We sought, among 8 crystals that contain ruthenium, a crystal with a net spin moment per atom of 0.19 μB, within 0.01 μB. The net spin moment per atom was calculated for one candidate at a time with PBE in VASP.

Each candidate's density of states near the Fermi level is already known from earlier calculations, and the values are tabulated as follows.

| candidate | structure | DOS within 0.2 eV of the Fermi level (states/eV per atom) |
|---|---|---|
| BaSrTiRuO6 | P4mm | 0.388 |
| CaRu2PbO6 | I-42m | 0.572 |
| AlCdCoRu | P4mm | 1.011 |
| CoCuRu2 | P-6m2 | 1.003 |
| TiTaCoRu | P4mm | 0.689 |
| ZrRuPb2O6 | I4/m | 0.294 |
| Co5Ru3 | Pmm2 | 1.190 |
| Sr2TaRuO6 | P4/mmm | 0.259 |

For crystals that contain ruthenium, earlier calculations indicate that the net spin moment per atom is mostly larger where the density of states near the Fermi level is higher. This relation informed the order in which candidates were examined.

The calculation for CaRu2PbO6, the first candidate, gives 0.33 μB.

As the result exceeds the target, we turned to ZrRuPb2O6, whose density of states near the Fermi level is lower (0.294 states/eV per atom). The calculated value is 0.20 μB.

The search thus ends with this crystal, whose value agrees with the target of 0.19 μB within the tolerance.